Al2Ga3P5 (Cm): share of Ga replaced by In required for a given lattice parameter c

For Al2Ga3P5 (Cm), the share of Ga replaced by In giving a lattice parameter c of 16.6018 Å, to within 0.0400 Å, was sought through a series of calculations with MACE-MPA-0+D3(BJ) in MACE. The runs were restricted to the following settings: 0, 33.3, 66.7, 83.3 and 100 %.

Starting at 0 %, the calculation returned 15.8583 Å. At the outermost setting, the first run had returned a value below the target. The search continued on the one remaining side with 33.3 %, which gave 16.1610 Å. A straight line through the last two runs reached the target at about 82 %. The nearest available setting, 83.3 %, gave 16.6036 Å. The result lay within the tolerance around the target of 16.6018 Å, so no further run was made.